Searching crystals of space group R3c for a chosen electronic permittivity

Among 8 crystals of space group R3c, we look for one with an electronic permittivity of 9.02, within 0.10. The electronic permittivity is calculated with PBEsol using the unnamed code, for one candidate after another.

Earlier calculations already give the minimum direct gap of each candidate, as listed in the table below.

```
candidate  minimum direct gap (eV)
Li3BiS3                        2.7
ScGaO3                         4.0
Li3BiTe3                       1.8
AlBiO3                         2.9
ScInO3                         2.8
ScAlO3                         4.9
SrTiO3                         2.1
Li3BiSe3                       2.4
```

Since earlier results for crystals of space group R3c show that a larger minimum direct gap mostly goes with a lower electronic permittivity, we can use the minimum direct gap to guide the choice.

For the first candidate, Li3BiS3, the electronic permittivity is 6.42. That is too low, so the next candidate should have a smaller minimum direct gap: Li3BiTe3, at 1.8 eV. It gives 8.98. That is close enough to 9.02, and the search ends with this crystal.